### Share of Se replaced by S as a control on the volume per atom of PbSe (rock salt)

We ask at which share of Se replaced by S the volume per atom of PbSe (rock salt) reaches 27.194 Å³, within 0.100 Å³, and answer with PBEsol calculations in VASP. We treat the settings as a discrete list: 0, 25, 50, 75 and 100 %. A run at any value outside this list is not possible.

A first calculation at 0 % gives 28.463 Å³. Our first choice is the setting at one end of the range, and the result is too high. Only one side is left to search. We continue with 25 %, which gives 27.824 Å³. The last two runs, joined by a straight line, put the target at about 50 %. We take 50 % as the nearest setting and find 27.162 Å³. That value lies close enough to the target, 27.194 Å³, and we stop after three runs.

The table below lists every run described above, in the order in which we made them.

```
share replaced (%)  volume per atom (Å³)
0                                 28.463
25                                27.824
50                                27.162
```